Which of 10 crystals that contain hafnium has a band gap of 3.21 eV, within 0.03 eV? Candidates are calculated one by one, using optB88-vdW in CP2K 2026.2. All structures were first relaxed at the PBE+D3(BJ) level.

For guidance, the mean atomic mass of each candidate, already known, is tabulated below.

| candidate | structure | mean atomic mass (u) |
|---|---|---|
| Hf3SeS5 | Cm | 86.1 |
| ZrHfSnSe6 | P3m1 | 95.8 |
| ZrHfS4 | C2/m | 66.3 |
| Hf2TiTa2Se10 | P3m1 | 103.8 |
| ZrHf2Se6 | P-3m1 | 102.4 |
| HfSeS | P3m1 | 96.5 |
| HfTeSe | P3m1 | 128.4 |
| Zr2Hf2Te3Se5 | Pm | 109.8 |
| HfCl2F2 | Cmmm | 57.5 |
| ZrHf2S6 | C2/m | 71.2 |

The selection draws on earlier results for crystals that contain hafnium, in which a higher mean atomic mass has mostly been accompanied by a smaller band gap. ZrHfS4 was calculated first and gives 0.76 eV. The value falls short of the target. We therefore moved to HfCl2F2, whose mean atomic mass is lower at 57.5 u, and obtained 3.23 eV. The result lies within tolerance of the target of 3.21 eV, so the search closes with this crystal.